Using HSE03 in VASP 6.6.1, we calculate the ionisation energy of TiSiC2 (R3m) at several values of the thickness of a film with (11-20) faces until it reaches 4.527 eV, within 0.005 eV. The calculations use crystal structures that had already been relaxed with another method, PBE. Here the available settings are 4.8, 6.4, 8 and 9.6 Å, and results exist for no others.

The first run, at 9.6 Å, gives 4.542 eV.

We started at one end of the available settings, and the value there is too high. Only the settings on the opposite side can help, so the next run uses 6.4 Å and yields 4.516 eV.

The target falls between what 6.4 Å and 9.6 Å gave, so 8 Å comes next and gives 4.528 eV.

This meets the target of 4.527 eV within the tolerance, which ends the search.